The pressure that gives Al2O3 (R-3c) a chosen band gap

At which pressure does the band gap of Al2O3 (R-3c) reach 8.04 eV? A deviation of 0.02 eV is allowed. The runs use HSE06 in VASP. The geometries were not relaxed in this step. They had been relaxed with PBEsol before. The settings at which a calculation may be performed are restricted to 0, 2, 4 and 6 GPa.

The first result is 7.95 eV. It comes from the run at 2 GPa. The result falls short of the target. A second run is needed to find the direction. At 0 GPa the value is 7.85 eV. A linear estimate puts the target near 3.8 GPa. The nearest setting available is 4 GPa. There the result is 8.05 eV. The value is close enough to the target. No further runs are needed.